Search for a target mean nearest-neighbour distance among crystals of space group R-3m

Calculations with r2SCAN in the unnamed plane-wave code are used to find which of 11 crystals of space group R-3m has a mean nearest-neighbour distance of 2.717 Å to within 0.040 Å, treating one candidate at a time. The candidates are listed below together with their mean atomic mass, which is known in advance.

```
candidate   mean atomic mass (u)
CdSiN2                     42.13
Pd5Pt3                    139.67
HfPd3                     124.44
FePtSi4                    60.54
CdHgC2N4                   49.13
CsLuS2                     93.00
Al2Ga2CoAu                 74.89
Sr3Bi2O8                   62.22
Ba4ZnCdSn2                120.57
KAsO2                      36.50
Co3Ru2Si10                 43.99
```

For crystals of space group R-3m, the mean nearest-neighbour distance is mostly larger where the mean atomic mass is higher, according to earlier results. This relation informs the selection.

The first crystal taken up is FePtSi4, and its mean nearest-neighbour distance is found to be 2.304 Å.

Since the value falls short of the target, the next candidate should have a higher mean atomic mass. The calculation for CsLuS2, whose mean atomic mass is 93.00 u, gives 2.905 Å.

A straight line through the last two results puts the target at a mean atomic mass of about 82.85 u. Of the remaining candidates, Al2Ga2CoAu comes closest (74.89 u), and it gives 2.411 Å.

This concludes the search without a suitable crystal. The computed values, read together with the search rule, indicate that the wanted mean atomic mass lies between 74.89 u and 93.00 u. The list of untried candidates contains none in that range. The nearest result was 2.905 Å, found for CsLuS2.